Picking one of the crystals that contain oxygen by its density

The aim is to find, among 11 crystals that contain oxygen, one with a density of 4.1 g/cm³, to within 0.2 g/cm³. Candidates are calculated one after another with SevenNet-l3i5, using SevenNet. The table below gives the known mean atomic mass of each candidate.

```json
[
  {"candidate": "Ca2TiRuO6 (I4/m)", "mean atomic mass (u)": 32.5},
  {"candidate": "Zr2Si2SO7 (Cm)", "mean atomic mass (u)": 31.9},
  {"candidate": "SrRuO3 (Cmcm)", "mean atomic mass (u)": 47.3},
  {"candidate": "GaPb2SbO6 (P4/mmm)", "mean atomic mass (u)": 70.2},
  {"candidate": "HfTiTa2O8 (Cmm2)", "mean atomic mass (u)": 59.7},
  {"candidate": "Mg2CuO3 (Immm)", "mean atomic mass (u)": 26.7},
  {"candidate": "TiSi2SnO8 (P3m1)", "mean atomic mass (u)": 29.2},
  {"candidate": "Li2Ta3MnO8 (R3m)", "mean atomic mass (u)": 52.8},
  {"candidate": "Ta2ZnO6 (P4_2/mnm)", "mean atomic mass (u)": 58.1},
  {"candidate": "YPO4 (I4_1/amd)", "mean atomic mass (u)": 30.6},
  {"candidate": "BaCaZr2O6 (Amm2)", "mean atomic mass (u)": 45.6}
]
```

In previous results for crystals that contain oxygen, the density is mostly higher when the mean atomic mass is higher. That trend guides which candidate to try. The first candidate is Li2Ta3MnO8, with a density of 7.4 g/cm³. Above the target. Next is YPO4, with a mean atomic mass of 30.6 u, which is lower. The calculation gives 4.1 g/cm³. Since this lies within the tolerance, the search ends with this crystal.